**Selection among crystals that contain scandium by minimum direct gap**

Among 16 crystals that contain scandium, we seek one with a minimum direct gap of 1.988 eV within 0.100 eV. The minimum direct gap is calculated for one candidate at a time with PBEsol in VASP 6.6.1. The mean nearest-neighbour distance of each candidate, known from earlier calculations, is listed below.

| candidate | structure | mean nearest-neighbour distance (Å) |
|---|---|---|
| Sc2TaNbO8 | Immm | 1.9925 |
| YSc2GaN4 | I4/mmm | 2.1751 |
| Sc2AlInN4 | P2/m | 2.1750 |
| ScBiO3 | Pnma | 2.1397 |
| Sc4GaIn3N8 | Pm | 2.2168 |
| Sc2AgAuO4 | P-6m2 | 2.0560 |
| YSc3Al3N7 | R3m | 2.1594 |
| LaScNb2O8 | I-4 | 1.9510 |
| ScAl2InN4 | Imma | 2.1203 |
| YSc2GaN4 | I-4m2 | 2.2256 |
| Sc3GaIn4N8 | P3m1 | 2.0828 |
| Sc2AlInN4 | Cm | 2.1545 |
| Mg3Sc2Al3InO12 | Cm | 1.9339 |
| ScAlO3 | R-3 | 1.9568 |
| LuScC3N6 | Cm | 1.4085 |
| Sc2Al2GaAs5 | Imm2 | 2.4906 |

As earlier results for crystals that contain scandium show, candidates whose mean nearest-neighbour distance is larger usually have a minimum direct gap that is smaller. The search is steered by this trend. The first candidate is Sc4GaIn3N8, with a calculated minimum direct gap of 1.220 eV. The value lies below the target. The next candidate, Sc3GaIn4N8, has a smaller mean nearest-neighbour distance of 2.0828 Å and gives 0.848 eV. Contrary to the rule of thumb, Sc3GaIn4N8 moved the result away from the target. Evidently the mean nearest-neighbour distance does not account for everything, and the search goes on. With the result too low, Mg3Sc2Al3InO12 is selected for its smaller mean nearest-neighbour distance (1.9339 Å). Its calculated value is 3.656 eV. A linear estimate from the two most recent results suggests a mean nearest-neighbour distance of approximately 2.0223 Å. The nearest remaining candidate is Sc2TaNbO8, with 1.9925 Å, which yields 2.291 eV. The result being too high, the search proceeds to Sc2AgAuO4, whose mean nearest-neighbour distance of 2.0560 Å is larger. It returns 1.983 eV. This crystal is therefore the one sought, and the search ends after five runs.